Goal: among 13 crystals that contain nitrogen, one with a density of 8.23 g/cm³, within 0.20 g/cm³. I run PET-MAD-S 1.6 in UPET 0.3.1 on the candidates one after the other. The mean atomic mass is already known for every candidate and is listed below.

| candidate | mean atomic mass (u) |
|---|---|
| SrCa3Zn2N4 (Amm2) | 39 |
| Ta4CN3 (Fmm2) | 97 |
| Zr2Ti2NbWN6 (P3m1) | 53 |
| Ca12AsP3N4 (Pm) | 35 |
| Zr5HfC3N3 (Cm) | 59 |
| Ti4V3MoN4 (Pmm2) | 41 |
| Hf3Ti4N7 (R-3m) | 59 |
| Ga2AsN (P3m1) | 57 |
| Ga2InN3 (I4/mmm) | 49 |
| Sc3HfN4 (Pm-3m) | 46 |
| Sc2InB2N5 (Immm) | 30 |
| Sc3AlGa2N6 (P3m1) | 32 |
| HfGe5N8 (R-3m) | 47 |

I go by a trend among crystals that contain nitrogen: a higher mean atomic mass usually comes with a higher density.

The first candidate is Hf3Ti4N7, and its density comes out as 9.37 g/cm³. To bring the value down I chose Ga2InN3, whose mean atomic mass of 49 u is lower. Its result is 7.76 g/cm³. By a straight line through the last two points, the target lies at a mean atomic mass of about 52 u. Of the candidates left, Zr2Ti2NbWN6 is closest with 53 u. It gives 8.25 g/cm³. Close enough to 8.23 g/cm³. This is the one.